# Crystals of space group C2/m: looking for a suitable density

I looked for one of 14 crystals of space group C2/m with a density of 7.4 g/cm³ within 0.4 g/cm³, calculating the candidates one by one with vdW-DF-cx in SIESTA. For guidance, the table below gives the known mean atomic mass of each candidate.

<table>
<tr><th>candidate</th><th>mean atomic mass (u)</th></tr>
<tr><td>HfTa3N4</td><td>97</td></tr>
<tr><td>WN</td><td>99</td></tr>
<tr><td>Hg2Pb3Te5</td><td>166</td></tr>
<tr><td>Hf3TiSe8</td><td>101</td></tr>
<tr><td>Ba2SrCdFe2O6</td><td>57</td></tr>
<tr><td>HfTaMoC3</td><td>82</td></tr>
<tr><td>PbSnS2</td><td>98</td></tr>
<tr><td>InS</td><td>73</td></tr>
<tr><td>Ba3CdFe2O6</td><td>61</td></tr>
<tr><td>Sc5InN6</td><td>35</td></tr>
<tr><td>Hf2SnS6</td><td>74</td></tr>
<tr><td>Ta2Se3S2</td><td>95</td></tr>
<tr><td>Pb2BiSbS6</td><td>94</td></tr>
<tr><td>ZrHfSe4</td><td>98</td></tr>
</table>

Earlier results for crystals of space group C2/m show that those with a higher mean atomic mass mostly have a higher density, and I used that to guide the choice.

For Ba3CdFe2O6, the first candidate, the density came out as 6.4 g/cm³.

That is too low, so the next candidate had a higher mean atomic mass: InS, at 73 u. It gave 5.4 g/cm³.

The result for InS moved away from the target, against the rule of thumb, so the mean atomic mass is clearly not all that counts. Since the result is below the target, I picked Pb2BiSbS6, whose mean atomic mass is higher, at 94 u. It came out at 6.0 g/cm³.

With the result too low, I turned to WN, which has a higher mean atomic mass (99 u), and obtained 15.1 g/cm³.

That is too high, so the next candidate had a lower mean atomic mass: Ta2Se3S2, at 95 u. It gave 7.2 g/cm³.

This crystal fits the target, so no further candidates needed checking.